The search looks for the biaxial strain in the (0001) plane that brings the density of ZrMoN2 (R-3m) to 8.35 g/cm³ within 0.01 g/cm³, using PBEsol calculations in VASP 6.6.1. Only the settings -1.5, -0.75, 0, +0.75 and +1.5 % are available for runs.

Starting at 0 %, the result is 8.29 g/cm³.

It is known that stretching a crystal usually lowers its density. As the value so far is too low, -0.75 % is chosen next and yields 8.35 g/cm³.

The tolerance is met, which completes the search after two runs.